The target is a band gap of 7.72 eV within 0.30 eV. Candidates are 12 crystals of two elements, calculated successively with vdW-DF-cx in SIESTA.

Each candidate's mean atomic mass is available beforehand:

| candidate | structure | mean atomic mass (u) |
|---|---|---|
| RbCl | rock salt | 60.5 |
| CO2 | I-42d | 14.7 |
| KBr | rock salt | 59.5 |
| KI | rock salt | 83.0 |
| LiCl | rock salt | 21.2 |
| BaS | rock salt | 84.7 |
| BiO | R3m | 112.5 |
| PbS | Cmcm | 119.6 |
| LaSb | rock salt | 130.3 |
| LaP | rock salt | 84.9 |
| SrCl2 | fluorite | 52.8 |
| Cu2O | Pn-3m | 47.7 |

Earlier results for crystals of two elements show that a higher mean atomic mass mostly goes with a smaller band gap, which guides the choice.

For PbS, the first candidate, the band gap is 1.15 eV.

The value is too low. LiCl, with a lower mean atomic mass (21.2 u), gives 6.58 eV.

To raise the result, the next candidate has a lower mean atomic mass: CO2 at 14.7 u, yielding 7.59 eV.

This crystal fulfils the requirement, and the search is complete after three runs.